This page records a search among 14 crystals of three elements for a bulk modulus of 43.0 GPa, within 7.0 GPa. Each candidate is calculated in turn with PBEsol in the unnamed plane-wave code.

The volume per atom of each candidate, known from earlier calculations, is listed in the table below.

```
candidate,structure,volume per atom (Å³)
TiVGe,I4/mmm,14.642
In2CdS4,spinel,22.806
Mn4Co3Ni,P4/mmm,11.291
GaIn3As4,P3m1,26.824
NbCo6Mo,P4/mmm,11.479
BaNbO3,cubic perovskite,13.514
Gd3GaO6,Cm,14.828
ThAl4C4,I4/m,12.376
ThHf2O6,P-31m,13.919
Tl3SbSe3,R3m,29.022
Al3Cu2Sn,Fmm2,15.796
Ga2GeS,I-42d,21.912
AlGa4Co5,P4/mmm,11.409
MgZnTe2,R3m,30.560
```

Previous calculations on crystals of three elements mostly show a lower bulk modulus for those with a larger volume per atom. The search was guided accordingly.

NbCo6Mo is calculated first, and its bulk modulus comes out as 254.0 GPa. Too high a value is found, so the search moves to a larger volume per atom. For MgZnTe2, with 30.560 Å³, 41.9 GPa is obtained. The search is complete at this point. The crystal sought is this one, found after two runs.